# Matching a required maximum zone-centre phonon frequency without LO shift among crystals of space group R-3m

Goal: a maximum zone-centre phonon frequency without LO shift of 687.2 cm⁻¹, within 10.0 cm⁻¹, among 11 crystals of space group R-3m. Candidates are run singly with r2SCAN in the unnamed code. Earlier calculations give the volume per atom for each candidate:

```
candidate  volume per atom (Å³)
CoNiO2                    9.414
CoPdO2                   10.232
ZrTaGe2                  19.065
Li5NCl2                  13.526
TiVC2                     9.466
Ti2AsC                   13.396
CoPtO2                   10.233
NaAlO2                    9.386
LaY4N5                   15.408
Ca2AuBrO2                19.830
TiTaSi2                  16.633
```

In earlier results for crystals of space group R-3m, the volume per atom and the maximum zone-centre phonon frequency without LO shift mostly move in opposite directions. A candidate with a larger volume per atom is therefore expected to have a lower maximum zone-centre phonon frequency without LO shift. Candidate one, TiTaSi2, yields 383.7 cm⁻¹. The result is below target. Next is NaAlO2, with a smaller volume per atom of 9.386 Å³, giving 681.6 cm⁻¹. The target is met within the tolerance, and this crystal ends the search.